The task is to pick out, from 12 crystals of space group Imm2, a crystal whose minimum direct gap is 2.571 eV within 0.100 eV. Candidates are run one after another with TASK in GPAW. Before these runs the structures were relaxed with a different method, r2SCAN. Known mean atomic mass for all candidates:

| candidate | mean atomic mass (u) |
|---|---|
| MgZn2Se2S | 57.51 |
| HfSi2SnO8 | 40.11 |
| SrCaTi2O6 | 31.94 |
| CdHg2Se2S | 117.27 |
| In3AsP2 | 80.22 |
| Al2Ga3As5 | 63.77 |
| HfWSi2O8 | 45.54 |
| Zn2BeSe2S | 54.96 |
| Al3AsP2 | 36.30 |
| AlIn2P3 | 58.26 |
| SrCaSn2O6 | 46.11 |
| SrCaZr2O6 | 40.61 |

Within crystals of space group Imm2, earlier results suggest that a higher mean atomic mass mostly means a smaller minimum direct gap. Candidates picked with that in mind.

For In3AsP2, taken first, the calculated minimum direct gap is 1.334 eV. That is below the target. Moved to a lower mean atomic mass with AlIn2P3, at 58.26 u. Result: 2.609 eV. This is the crystal sought (target 2.571 eV). Search stopped after two runs.